Which of 10 crystals of space group I-42m has a minimum direct gap of 2.91 eV, within 0.09 eV? The minimum direct gap is calculated with r2SCAN in the unnamed code, one candidate at a time.

Formation energy for each candidate, from earlier calculations:

```
candidate   formation energy (eV/atom)
AlGaCu2S4                       -0.849
Mg2GaAgTe4                      -0.687
Zn4TeSe2S                       -0.793
MgAg2SnS4                       -0.674
BeAl2SiAs4                      -0.440
CdCu2SnS4                       -0.548
AlCd2AuSe4                      -0.667
ZnGa2SiN4                       -0.799
KMg2InS4                        -1.329
CdCu2SiTe4                      -0.232
```

Guide: for crystals of space group I-42m, earlier results show a smaller minimum direct gap mostly where the formation energy is higher.

Start with CdCu2SiTe4: 0.74 eV.

Too low. Next is AlGaCu2S4, whose formation energy is lower (-0.849 eV/atom). Result: 1.31 eV.

The result is too low. KMg2InS4, with the lower formation energy of -1.329 eV/atom, follows and gives 2.94 eV.

This matches 2.91 eV within the tolerance, so this crystal is the one looked for.